**Finding the strain along [100] under uniaxial stress that gives Ge3SnSe4 (Pm) a target minimum direct gap**

The task is to find the strain along [100] under uniaxial stress that gives Ge3SnSe4 (Pm) a minimum direct gap of 1.16 eV, to within 0.01 eV. The runs use G0W0@PBEsol in VASP. The structures used here had first been relaxed with rev-vdW-DF2. Calculations are available only at the following settings: -1, 0, +1 and +2 %.

The search begins at 0 %, with a result of 1.12 eV. Since the result is too low and one run cannot tell the direction, a second run follows at +2 %. It gives 1.21 eV. A straight line through the last two runs reaches the target at about +0.9 %. The nearest available setting is +1 %, which gives 1.16 eV. This meets the target: at +1 % the value is 1.16 eV, after three runs.